We want to find the strain along [100] under uniaxial stress at which CsSnIBrCl (P4/mmm) has a band gap of 0.494 eV, to within 0.010 eV, using GLLB-SC in GPAW 26.7.0. Before these calculations, all structures were relaxed with r2SCAN. Because runs can only be done at -2.4, -1.2, 0, +1.2 and +2.4 %, the question has to be settled at one of these settings.

At 0 %, the first calculation yields 0.734 eV. The value is too high, and one run cannot show which direction helps, so we add a run at -2.4 %, giving 0.490 eV. The result is within the tolerance, which completes the search after two runs.